### Identification of a crystal with a specified energy above the bulk among sheets that contain molybdenum

The task was to find which of 9 sheets that contain molybdenum has an energy above the bulk of 0.29 J/m², within 0.01 J/m². The energy above the bulk was calculated for one candidate at a time with LDA in CP2K 2026.2. The layer spacing of each candidate was already known from earlier calculations and is listed below.

| candidate | form | layer spacing (Å) |
|---|---|---|
| MoAsF | 2 layers | 5.917 |
| Mo2TeSe3 | 2 layers | 6.590 |
| Mo3SeS5 | 2 layers | 6.015 |
| CoMoSe2S2 | 2 layers | 5.834 |
| Mo3Se2S4 | 2 layers | 6.159 |
| Mo2Te3Se | 2 layers | 6.806 |
| MoSe2 | 3 layers | 6.365 |
| TiMoS4 | 2 layers | 5.761 |
| MoSnS4 | 2 layers | 5.561 |

Earlier results for sheets that contain molybdenum showed that those with a larger layer spacing mostly had a lower energy above the bulk. This trend was used to choose the next candidate. A first calculation for Mo3SeS5 returned 0.35 J/m². To bring the value down, a larger layer spacing was needed. MoSe2, at 6.365 Å, was calculated and returned 0.23 J/m². By linear estimate, the target corresponded to a layer spacing of about 6.190 Å. Mo3Se2S4 was the closest remaining match at 6.159 Å and gave 0.29 J/m². This crystal satisfied the criterion, and the search was closed.